The pressure needed for a chosen mean nearest-neighbour distance in Si5Ge6Pb (P3m1)

The question is at which pressure the mean nearest-neighbour distance of Si5Ge6Pb (P3m1) reaches 2.421 Å, within 0.001 Å. We answer it with HSE06 calculations in the unnamed code. Only 0, 0.5, 1 and 1.5 GPa are possible settings for a run here.

The first calculation is at 0 GPa, and it gives 2.432 Å. We are too high at the moment. We know that pressure usually brings the atoms closer together. That points to 0.5 GPa, which gives 2.426 Å. A linear estimate through the last two runs points to about 0.92 GPa. We run the nearest setting, 1 GPa, and obtain 2.421 Å. This is close enough to 2.421 Å, within the tolerance. The search ends after three runs.